# Matching a required minimum optical phonon frequency within a set of crystals of four elements

The task is to find which of 12 crystals of four elements has a minimum optical phonon frequency of 16.26 cm⁻¹, within 4.00 cm⁻¹. The minimum optical phonon frequency is calculated with PET-OMat-S in UPET, one candidate at a time. For each candidate, the bulk modulus is already known from previous calculations, and the table below gathers them.

```
candidate    structure  bulk modulus (GPa)
TaNbMoP3          Amm2              195.48
MgHg3Te2Se2       P3m1               36.80
ZrNbW2N4          Pmm2              330.54
Ni2AuPtSi2        P3m1              138.33
In2Cu2Te3S          C2               46.98
Fe2Co4AgSi        R-3m              183.08
Cd6Te3Se2S        P3m1               39.66
HfNbAl3C4        P-6m2              195.79
Al5InAs2N4          Cm              112.30
NiPt2RuSi4          Pm              179.26
TaNbMoC2           R3m              265.33
Sr2GaAsN4         P4mm              104.44
```

Within crystals of four elements, earlier results show a higher bulk modulus mostly paired with a higher minimum optical phonon frequency, and this is what guides the choice here. First we calculate In2Cu2Te3S, which gives 50.87 cm⁻¹. Too high. Following the rule of thumb, we choose MgHg3Te2Se2, whose bulk modulus of 36.80 GPa is lower, and find 12.60 cm⁻¹. This crystal is therefore the one we were looking for.